The question here is which biaxial strain in the (0001) plane gives Si3Ge5 (P3m1) a minimum direct gap of 0.25 eV, to within 0.01 eV. Calculations with LDA, run in GPAW 26.7.0, are used to answer it. We can perform runs at 0, +0.5, +1 and +1.5 %, but at no other settings.

A first calculation at 0 % returns 0.41 eV.

The value obtained at the extreme setting used first is too high. This leaves only the settings on one side to be examined, beginning with +0.5 %, for which the calculation gives 0.33 eV.

From the last two results a linear estimate of +1.00 % follows. The nearest available setting to this is +1 %, which gives 0.24 eV.

That is within the tolerance, and no further run is needed.

Each run mentioned above appears once in the table below, in the order of execution.

| strain (%) | minimum direct gap (eV) |
|---|---|
| 0 | 0.41 |
| 0.5 | 0.33 |
| 1 | 0.24 |